# Finding the biaxial strain in the (111) plane at which BAs (zinc blende) reached a chosen strain normal to the plane

This search looked for the biaxial strain in the (111) plane that gave BAs (zinc blende) a strain normal to the plane of 0.80 %, within 0.07 %. The strain normal to the plane was calculated with GFN1-xTB, using tblite 0.8.0. Because runs were possible at -2.4, -1.2, +1.2 and +2.4 % only, the search was restricted to this set of settings.

The first setting tried was +1.2 %, and the result was -0.34 %. At this point the value was too low. From physics, a crystal that is stretched in a plane usually gets thinner across it. Following this, -2.4 % was run next and gave 0.80 %. The result was within the tolerance, and the search ended here after two runs.